Among 12 crystals of the WC type, a crystal with a density of 8.03 g/cm³ is sought, with a tolerance of 0.20 g/cm³. Each candidate is calculated in turn, using PET-MAD-S 1.6 in UPET. For all candidates, the mean atomic mass is known in advance. It is listed in the following table.

```json
[
  {"candidate": "NbC", "mean atomic mass (u)": 52.5},
  {"candidate": "GaP", "mean atomic mass (u)": 50.3},
  {"candidate": "PbC", "mean atomic mass (u)": 109.6},
  {"candidate": "TaAs", "mean atomic mass (u)": 127.9},
  {"candidate": "InN", "mean atomic mass (u)": 64.4},
  {"candidate": "HfS", "mean atomic mass (u)": 105.3},
  {"candidate": "MnCo", "mean atomic mass (u)": 56.9},
  {"candidate": "WC", "mean atomic mass (u)": 97.9},
  {"candidate": "LuMg", "mean atomic mass (u)": 99.6},
  {"candidate": "HfTi", "mean atomic mass (u)": 113.2},
  {"candidate": "NbAs", "mean atomic mass (u)": 83.9},
  {"candidate": "AgSb", "mean atomic mass (u)": 114.8}
]
```

Earlier results for crystals of the WC type show that those with a higher mean atomic mass mostly have a higher density. This guides the choice of candidates.

The first candidate is GaP. Its density comes out as 4.80 g/cm³. Since the result is too low, NbAs is chosen next for its higher mean atomic mass of 83.9 u. It yields 7.97 g/cm³. The target was 8.03 g/cm³, and this result lies within the tolerance. This crystal is therefore the one that was sought.